At which biaxial strain in the (010) plane does the mean nearest-neighbour distance of PdPtGe (Pm) reach 2.5097 Å, within 0.0020 Å? This was determined with PET-OMAD-S calculations in UPET. At -1.6, -0.8, 0, +0.8 and +1.6 %, and at no other setting, runs could be performed.

The search begins at 0 %, where the result is 2.5025 Å. Given that stretching a crystal usually moves its atoms apart, and that the value so far is too low, the next setting is +1.6 %. It gives 2.5168 Å.

The linear estimate based on the last two runs is about +0.81 %. Running at the nearest available setting, +0.8 %, yields 2.5093 Å. The result meets the target of 2.5097 Å within the tolerance, which ends the search.